For CsKCr4As4 (C2/m) we seek the pressure that brings its lattice parameter a to 16.395 Å, allowing a tolerance of 0.020 Å. The calculations are run with PET-OMat-S in UPET. It should be borne in mind that the computations are limited to 0, 1, 2, 3 and 4 GPa.

A first calculation at 0 GPa yields 16.756 Å. It is known that pressure usually shortens the lattice parameters. With the present result too high, that points us towards 2 GPa, and the calculation there gives 16.525 Å. A linear estimate from the last two runs puts the target at roughly 3.1 GPa. The nearest setting we can use is 3 GPa, and there the result is 16.393 Å. This lies within the tolerance, so we are finished after three runs.